The task was to determine the biaxial strain in the (001) plane that brings the volume per atom of NbIr2BiS8 (Pmn2_1) to 19.709 Å³ within 0.040 Å³. I used PBE+D3(BJ) in the unnamed code for this. Please keep in mind that the runs are restricted to -2, -1, 0, +1 and +2 %.

The first run, at 0 %, gave 19.911 Å³. It is known that stretching a crystal usually gives it more volume. As the value was too high, the next run used −1 %, and the result was 19.687 Å³. With this result the target is met within the tolerance, after two runs.